The question here is at which pressure the transverse speed of sound of NbAlRu2 (Heusler) reaches 3.79 km/s, within 0.01 km/s. Calculations with PBEsol in VASP answer it. Keep in mind that we can only run the calculations at 0, 3, 6, 9 and 12 GPa, so the answer has to be one of those settings.

A first run at 0 GPa gives 3.68 km/s. Starting at an extreme setting has a useful consequence here: the value was too low, so every remaining candidate lies on the same side. The next run used 6 GPa and returned 3.75 km/s.

Drawing a straight line through the last two results puts the target at roughly 9.4 GPa. The closest setting I could use is 9 GPa, and it gives 3.79 km/s. That is within the tolerance, so the search stops here.

The table below collects all of these runs, in the sequence in which they were carried out.

<table>
<tr><th>pressure (GPa)</th><th>transverse speed of sound (km/s)</th></tr>
<tr><td>0</td><td>3.68</td></tr>
<tr><td>6</td><td>3.75</td></tr>
<tr><td>9</td><td>3.79</td></tr>
</table>